Matching a required band gap among crystals that contain tin

Which of 12 crystals that contain tin has a band gap of 4.01 eV, within 0.10 eV? The band gap is calculated with PBEsol0 in VASP, one candidate at a time. The crystal structures were relaxed with PBEsol beforehand. The mean atomic mass of the candidates, known in advance, is listed below.

```json
[
  {"candidate": "Na2HgSnSe3S", "structure": "Cm", "mean atomic mass (u)": 79.28},
  {"candidate": "SiGeSn2", "structure": "R3m", "mean atomic mass (u)": 84.53},
  {"candidate": "Ce2SnO6", "structure": "P-3m1", "mean atomic mass (u)": 54.99},
  {"candidate": "Si2GeSnO8", "structure": "P1", "mean atomic mass (u)": 31.29},
  {"candidate": "Cd2GeSnO6", "structure": "R3", "mean atomic mass (u)": 51.22},
  {"candidate": "SnSiO4", "structure": "Cmmm", "mean atomic mass (u)": 35.13},
  {"candidate": "SnO2", "structure": "P3_221", "mean atomic mass (u)": 50.24},
  {"candidate": "Ge2SnO6", "structure": "C2", "mean atomic mass (u)": 40.00},
  {"candidate": "Ba2TiSnO6", "structure": "P4/mmm", "mean atomic mass (u)": 53.72},
  {"candidate": "SnPbO3", "structure": "P4mm", "mean atomic mass (u)": 74.78},
  {"candidate": "MgSc2SnO6", "structure": "P-6m2", "mean atomic mass (u)": 32.89},
  {"candidate": "SnSiO4", "structure": "P2_1", "mean atomic mass (u)": 35.13}
]
```

Earlier results for crystals that contain tin show that those with a higher mean atomic mass mostly have a smaller band gap. This guides the choice among the candidates. Starting with Ce2SnO6, the result is 3.74 eV. The value is too low. With a lower mean atomic mass of 51.22 u, Cd2GeSnO6 is next and gives 3.22 eV. The rule of thumb fails for Cd2GeSnO6, whose result moved away from the target. The mean atomic mass does not settle the matter alone. To raise the result, a crystal with a lower mean atomic mass is taken: Ge2SnO6 (40.00 u). Its result is 5.06 eV. A straight line through the two latest results gives about 46.40 u for the mean atomic mass. The nearest candidate left, SnO2 at 50.24 u, gives 3.97 eV. This is the crystal that was looked for, and the search stops here.